The task is to find, among 12 crystals of three elements, a crystal with a Debye temperature of 596.40 K, to within 20.00 K. Each candidate is calculated separately with r2SCAN in the unnamed code. For each candidate the volume per atom is already known from previous calculations, as shown below.

| candidate | structure | volume per atom (Å³) |
|---|---|---|
| Sc2GaN3 | P-6m2 | 12.61 |
| Ta4NbN5 | P-6m2 | 10.79 |
| Y4InCu3 | Im-3m | 22.58 |
| ZnHg3Se4 | Cm | 27.69 |
| Si2Ge3Sn | Cmc2_1 | 23.43 |
| Cu4Br3Cl | P-43m | 21.73 |
| SiSn3O8 | P2/m | 10.96 |
| AlGaBi2 | P3m1 | 32.17 |
| Hf3Si3N8 | P-6 | 13.44 |
| TaAg3Pt | Cm | 16.72 |
| Ti3GeO8 | C2/m | 10.14 |
| NbMoN2 | Imm2 | 10.45 |

Among crystals of three elements, a larger volume per atom has mostly gone with a lower Debye temperature in earlier results. The search uses this to choose candidates. For Ti3GeO8, the first candidate, the calculation gives 791.20 K. The value is too high. TaAg3Pt, with a larger volume per atom of 16.72 Å³, comes next and gives 260.37 K. A straight line through the last two results puts the target at a volume per atom of about 12.55 Å³. Of those left, Sc2GaN3 comes nearest (12.61 Å³), and it gives 593.35 K. This crystal is the one that was looked for, and the search ends.